The goal is a volume per atom of 15.64 Å³ for NbP (I4_1md), within 0.01 Å³. We look for the share of Nb replaced by Ta that gives it. The runs use PET-MAD-S 1.6+D3(BJ) in UPET. The catch is that runs exist for 0, 25, 50, 75 and 100 % and for nothing in between.

The search begins at 50 %, which gives 15.58 Å³.

We are below the target. To learn which way to move, we run at 100 %. The result is 15.41 Å³.

Use the last two points for a linear estimate. That gives about 32 %. The available setting nearest to it is 25 %, with 15.64 Å³.

That is close enough to the target. The search took three runs.